### Finding the thickness of a film with (100) faces that gives TiAl3 (I4/mmm) the wanted density of states near the Fermi level

At which thickness of a film with (100) faces does TiAl3 (I4/mmm) have a density of states near the Fermi level of 0.720 states/eV per atom? We accept a deviation of 0.010 states/eV per atom. The calculations use PBE in VASP. The available settings are 5.8, 7.7, 9.6 and 11.5 Å. No other values can be used.

First we calculate at 11.5 Å. This gives 0.641 states/eV per atom.
The result of the first run, at an end setting, is too low. This leaves settings on one side only. So 7.7 Å is the next choice. It gives 0.757 states/eV per atom.
The target lies between the results at 7.7 Å and 11.5 Å. So we try 9.6 Å, which lies between them. The result is 0.723 states/eV per atom.
This is within the tolerance, so the search ends.